The question here is at which pressure the lattice parameter c of ScInN2 (R-3m) reaches 15.61 Å, within 0.01 Å, and we answer it with PET-MAD-S 1.6 calculations in UPET. What we have to work with is a fixed set of settings, namely 0, 2, 4 and 8 GPa.

First we try 8 GPa. That gives 15.46 Å. The value so far is too low, and since pressure usually shortens the lattice parameters, the next setting to try is 4 GPa, which gives 15.56 Å.

A straight line through the last two runs reaches the target at about 2.0 GPa. The nearest setting we can use is 2 GPa, and it gives 15.61 Å. So we have hit the target of 15.61 Å within the tolerance, and it took three runs in total.

If you want the whole sequence at a glance, every run so far is in the table below, in the order it was made.

```
pressure (GPa)  c (Å)
8               15.46
4               15.56
2               15.61
```